Matching a required Debye temperature within crystals that contain titanium

Which of 10 crystals that contain titanium has a Debye temperature of 657 K, within 10 K? Debye temperature is calculated for one candidate at a time with LDA in GPAW.

The volume per atom of each candidate is known from earlier calculations:

| candidate | structure | volume per atom (Å³) |
|---|---|---|
| TiC | rock salt | 9.69 |
| TiTaNb2 | Heusler | 16.74 |
| Sr2TiSnO6 | Fm-3m | 12.20 |
| BaSrZrTiO6 | F-43m | 12.86 |
| TiTaRh6 | Fm-3m | 13.73 |
| TiB | rock salt | 11.06 |
| TiRhAs | half-Heusler | 16.16 |
| TiNiSi | half-Heusler | 13.63 |
| TiPdGe | half-Heusler | 16.53 |
| TiAlAu | half-Heusler | 17.93 |

For crystals that contain titanium, earlier results indicate that the Debye temperature is mostly lower where the volume per atom is larger. Candidates are selected accordingly.

The first candidate is TiNiSi. Its Debye temperature is 609 K. Since the value is below the target, BaSrZrTiO6 is chosen for its smaller volume per atom (12.86 Å³). Result: 603 K. With BaSrZrTiO6, the search moved away from the target, showing that volume per atom is not all that counts. Since the value is below the target, TiB is chosen for its smaller volume per atom (11.06 Å³). Result: 664 K. The result matches 657 K, so this crystal is the one sought. The search ends after three runs.